### Finding the biaxial strain in the (0001) plane at which Li3Sb (P6_3/mmc) reaches a target density

The goal is to find the biaxial strain in the (0001) plane that brings the density of Li3Sb (P6_3/mmc) to 2.93 g/cm³, with a tolerance of 0.01 g/cm³. Each run is a PBEsol calculation in VASP 6.6.1. Keep in mind that runs exist for 0, +1.2, +2.4 and +3.6 % only.

The first run, at 0 %, gives 3.07 g/cm³. So far the value is too high. Since stretching a crystal usually lowers its density, the next run uses +1.2 %, which gives 3.00 g/cm³. A straight line through the last two runs reaches the target at about +2.4 %. The nearest available setting is +2.4 %, which gives 2.93 g/cm³. This lies within the tolerance of the target, so no further runs are needed.